## Finding a crystal with a given formation energy among crystals that contain copper

This section searches 12 crystals that contain copper for one with a formation energy of −0.79 eV/atom, to within 0.03 eV/atom. Candidates are calculated one at a time with PBEsol in VASP 6.6.1. For each candidate, the mean nearest-neighbour distance is already known from earlier calculations. These values are listed below.

| candidate | structure | mean nearest-neighbour distance (Å) |
|---|---|---|
| CoNi2Cu | R-3m | 2.441 |
| NbCu3O4 | P-43m | 1.987 |
| NbNiCu2 | F-43m | 2.549 |
| NaLi2CuS2 | P-6m2 | 2.553 |
| Ni2Cu3 | R-3m | 2.467 |
| YAlCu | P-62m | 2.713 |
| AlCo2Cu2 | Imm2 | 2.459 |
| CuIr | P4/mmm | 2.623 |
| NbCu3Se4 | P-43m | 2.432 |
| Cd2CuO3 | Immm | 2.033 |
| TiCr3Cu2S8 | R-3m | 2.262 |
| AlCu | P3m1 | 2.535 |

For crystals that contain copper, it is known from earlier results that the mean nearest-neighbour distance and the formation energy mostly rise together: those with a larger mean nearest-neighbour distance tend to have a higher formation energy. This served as a guide in choosing. The first calculation is made for NbCu3Se4 and gives −0.49 eV/atom. Since the result lies above the target, the next candidate should have a smaller mean nearest-neighbour distance. This is TiCr3Cu2S8, with 2.262 Å, and its calculation gives −0.81 eV/atom. The result agrees with the target of −0.79 eV/atom within the tolerance, and the search among the crystals ends here.